Mean nearest-neighbour distance of EuZn2P2 (P-3m1) as a function of share of P replaced by As

Sought: the share of P replaced by As that gives EuZn2P2 (P-3m1) a mean nearest-neighbour distance of 2.6227 Å, within 0.0050 Å. All runs were made with MACE-MPA-0 in MACE. No settings other than 0, 16.7, 66.7, 83.3 and 100 % were considered in the calculations.

First, a run at 0 % is performed, giving 2.5618 Å. A value that was too low was obtained in the first run, which used one of the two extreme settings. The remaining candidates all lay on one side, and 16.7 % was taken next. The result was 2.5667 Å. The last step did not go far enough, although in the right direction. The next run is made at 66.7 %, yielding 2.5983 Å. Continuing in the same direction, a run at 83.3 % is made, as the last step fell short. It yields 2.6249 Å. This value lies within the tolerance, so the search was concluded after four runs. By interpolation between the runs, a value of exactly 2.6227 Å corresponds to about 81.9 %.